### A search among crystals of space group I-42m for a crystal with a given band gap

The band gap of 13 crystals of space group I-42m is to be calculated with PBEsol in GPAW 26.7.0, one candidate at a time, until one meets 0.755 eV within 0.100 eV. Values of the mean nearest-neighbour distance from earlier calculations are available for all candidates and appear in the table that follows.

| candidate | mean nearest-neighbour distance (Å) |
|---|---|
| Li2MnSnS4 | 2.391 |
| MnCu2PbS4 | 2.300 |
| V2FeCoNi6Pd6 | 2.563 |
| Zr2HfTiO8 | 1.976 |
| KLaTi2O6 | 2.081 |
| Al4Sb2AsP | 2.479 |
| Zr3HfS8 | 2.505 |
| Ga3InTe4 | 2.846 |
| Al3InAs4 | 2.479 |
| Hg4Te3Se | 2.733 |
| NaLaHf2O6 | 2.164 |
| KYSn2O6 | 2.145 |
| Hf3SnO8 | 2.037 |

The choice of candidates was guided by earlier results for crystals of space group I-42m, in which a larger mean nearest-neighbour distance mostly came with a smaller band gap. Starting with Al3InAs4, the calculated band gap is 1.287 eV. The result is above the target, so V2FeCoNi6Pd6, with a larger mean nearest-neighbour distance of 2.563 Å, is calculated next and gives 0.000 eV. From the last two results, a linear estimate suggests a mean nearest-neighbour distance of about 2.514 Å. Among the remaining crystals, Zr3HfS8 (2.505 Å) lies nearest and gives 0.805 eV. The search thus ends with this crystal as the one that was sought.